Among 10 crystals of space group P-43m that contain antimony, the one with a shear modulus of 25.9 GPa, within 0.6 GPa, is sought. The shear modulus is calculated with PET-MAD-S 1.6 in UPET for one candidate at a time. Below, each candidate is listed with its mean nearest-neighbour distance from earlier calculations.

| candidate | mean nearest-neighbour distance (Å) |
|---|---|
| In4Sb3As | 2.74 |
| Ga4Sb3As | 2.56 |
| Li4Zn4Sb3P | 2.58 |
| Al4SbAs3 | 2.50 |
| Ga4SbP3 | 2.42 |
| GaIn3Sb4 | 2.74 |
| Ga4Sb3N | 2.28 |
| Al3GaSb4 | 2.67 |
| Ga4Sb3P | 2.51 |
| Ga3InSb4 | 2.69 |

The choice of candidates is guided by earlier results for crystals of space group P-43m that contain antimony, in which a larger mean nearest-neighbour distance mostly goes with a lower shear modulus. The calculation of Ga4Sb3P is carried out first and gives 32.1 GPa. This result is above the target, so a crystal with a larger mean nearest-neighbour distance is taken next: Al3GaSb4, whose mean nearest-neighbour distance is 2.67 Å. It gives 26.4 GPa. This is within the tolerance around the target of 25.9 GPa, so this crystal is the one sought. The search is ended after two runs.